Which of the crystals with the wurtzite structure has the wanted mean nearest-neighbour distance

Which of 14 crystals with the wurtzite structure has a mean nearest-neighbour distance of 2.625 Å, within 0.010 Å? I calculated the mean nearest-neighbour distance for one candidate at a time, using PET-MAD-S 1.6+D3(BJ) in UPET 0.3.1. Each candidate's mean atomic mass is known beforehand and listed here.

| candidate | mean atomic mass (u) |
|---|---|
| SiSn | 73.4 |
| InAs | 94.9 |
| HgSe | 139.8 |
| CuCl | 49.5 |
| BeTe | 68.3 |
| GaSb | 95.7 |
| CdS | 72.2 |
| LiBr | 43.4 |
| BeSe | 44.0 |
| LiCl | 21.2 |
| MgSe | 51.6 |
| ZnSe | 72.2 |
| GaP | 50.3 |
| ZnTe | 96.5 |

Among crystals with the wurtzite structure, a higher mean atomic mass has mostly gone with a larger mean nearest-neighbour distance in earlier results. That guided the choice here. First candidate: CuCl, giving 2.289 Å. That is too low, so the next candidate has a higher mean atomic mass: HgSe, at 139.8 u. It gives 2.666 Å. Since the value is too high, the next choice is ZnTe, whose mean atomic mass is lower at 96.5 u. The result is 2.629 Å. That meets the target of 2.625 Å, and the search stops after three runs.